To find which of 11 crystals that contain indium reaches a minimum direct gap of 0.486 eV within 0.050 eV, the candidates are calculated in turn with LDA in GPAW 26.7.0. The crystal structures used here were relaxed beforehand with PBE.

The mean atomic mass of each candidate is already known and is listed below.

```
candidate	mean atomic mass (u)
Al2GaInN4 (P3m1)	36.8
Al3Ga3In2N8 (Pm)	39.5
AlInO3 (R3c)	38.0
Sc2AlIn3N6 (P1)	45.4
ScAl2InN4 (P3m1)	33.7
ScInN2 (P-3m1)	46.9
Sc3Al3In2N8 (Pm)	34.8
ScGa3In4N8 (Pm)	51.6
ZnIn2SiO6 (R-3)	41.9
Al2GaInSe6 (Cm)	71.2
Al2InN3 (Cm)	35.1
```

Earlier results for crystals that contain indium show that those with a higher mean atomic mass mostly have a smaller minimum direct gap. The next candidate is chosen with this in mind.

Starting with Sc2AlIn3N6, the calculated minimum direct gap is 1.650 eV. The result is above the target. The search therefore moves to a crystal with a higher mean atomic mass, Al2GaInSe6 (71.2 u), which gives 0.363 eV. The last result falls short of the target, so ScGa3In4N8 is calculated next, with a lower mean atomic mass of 51.6 u. It gives 0.478 eV. The search is complete after three runs, because this crystal matches the target within the tolerance.